Finding the biaxial strain in the (001) plane that gives ReMoTe2S2 (Imm2) a chosen strain normal to the plane

For ReMoTe2S2 (Imm2), we search for the biaxial strain in the (001) plane that brings the strain normal to the plane to 2.152 %, accepting any result within 0.200 %. All runs use SevenNet-0 in SevenNet. Runs are available at -1.6, -0.8, +0.8 and +1.6 % and at no other settings.

Starting at -0.8 %, we get a result of 1.097 %. The value obtained so far is too low. Since a crystal that is stretched in a plane usually gets thinner across it, the next run uses -1.6 %, which gives 2.123 %. This is within the tolerance, so the search is complete.